Finding the wanted elastic constant C12 among crystals that contain zinc

The question is which of 12 crystals that contain zinc has an elastic constant C12 of 82.27 GPa, within 5.00 GPa. I calculate the elastic constant C12 with CHGNet 0.3.0 in the chgnet package, one candidate at a time.

Earlier calculations give the mean nearest-neighbour distance for each candidate, listed below.

| candidate | structure | mean nearest-neighbour distance (Å) |
|---|---|---|
| LiZnP | half-Heusler | 2.48 |
| LiZnAs | half-Heusler | 2.59 |
| ZnCu2GeS4 | I-42m | 2.30 |
| Y2ZnNiO6 | R-3 | 1.97 |
| YZn | CsCl type | 3.11 |
| TiZn4SiO8 | F-43m | 1.86 |
| MgZnCd2O4 | R3m | 2.05 |
| ZnSnP2 | I-42d | 2.43 |
| LiZnN | half-Heusler | 2.13 |
| ZnSiP2 | I-42d | 2.30 |
| ZnS | wurtzite | 2.36 |
| ZrZn | CsCl type | 2.89 |

I let earlier results for crystals that contain zinc guide the choice. In those, the elastic constant C12 is mostly lower where the mean nearest-neighbour distance is larger. The first candidate is YZn, with an elastic constant C12 of 48.48 GPa. That is too low, so I take a crystal with a smaller mean nearest-neighbour distance next: ZrZn, whose mean nearest-neighbour distance is 2.89 Å. It gives 76.33 GPa. Since the result lies below the target, I pick LiZnAs, whose mean nearest-neighbour distance is smaller at 2.59 Å. It gives 34.38 GPa. LiZnAs breaks the rule of thumb and lands further from the target. The mean nearest-neighbour distance is only part of it. Since the result lies below the target, I pick LiZnN, whose mean nearest-neighbour distance is smaller at 2.13 Å. It gives 84.54 GPa. This meets the target 82.27 GPa within the tolerance, and the search ends with this crystal.